To identify which of 8 crystals of space group P-43m has a lattice parameter a of 4.609 Å within 0.070 Å, we calculate the candidates one at a time with WC in Quantum ESPRESSO 7.5. The following table gives the mean atomic mass of each candidate, available before the search.

| candidate | mean atomic mass (u) |
|---|---|
| Ga3InN4 | 47.5 |
| Ga3SbN4 | 48.4 |
| Ga3InAs4 | 78.0 |
| Ta3SiGe4 | 107.7 |
| Hg3PbTe4 | 164.9 |
| Ga3InSb4 | 101.4 |
| ZnHg3Te4 | 147.2 |
| Ga3InP4 | 56.0 |

Among crystals of space group P-43m, a higher mean atomic mass mostly goes with a larger lattice parameter a in earlier results. We use this trend to choose the next candidate.

1. Starting with Ga3SbN4, we find a lattice parameter a of 4.720 Å.
2. To bring the value down, we select Ga3InN4, whose mean atomic mass of 47.5 u is lower, and obtain 4.624 Å.

This crystal is the one sought, and the search ends.